For WC (WC type), the biaxial strain in the (10-10) plane is sought at which the volume per atom equals 10.669 Å³ within a tolerance of 0.010 Å³. The calculations are done with CHGNet 0.3.0 in the chgnet package. A run may be performed at each of the settings 0, +0.75, +1.5 and +2.25 %, but at no other setting.

At +1.5 %, the first calculation yields 10.820 Å³. With the value too high, the choice of the next setting follows from physics: stretching a crystal usually gives it more volume. The run at 0 % gives 10.614 Å³. A linear estimate from the last two results places the target at about +0.40 %. The closest setting available, +0.75 %, gives 10.676 Å³. This lies within the tolerance of the target value, and no further runs are needed.